# Adjustment of strain along [11-20] under uniaxial stress to set the transverse strain of TaVCN (P31m)

For TaVCN (P31m), the strain along [11-20] under uniaxial stress is adjusted until the calculated transverse strain lies within 0.03 % of -0.29 %. All runs use PET-OMat-S in UPET. The set of permitted settings is restricted to -1.5, -0.75, +0.75 and +1.5 %.

Run 1: at -0.75 %, result 0.17 %. Present result: too high. Relevant relation: a crystal that is stretched in one direction usually shrinks across it. Next setting: +1.5 %. Result at +1.5 %: -0.29 %. The deviation from -0.29 % is within the tolerance. The search is complete after two runs.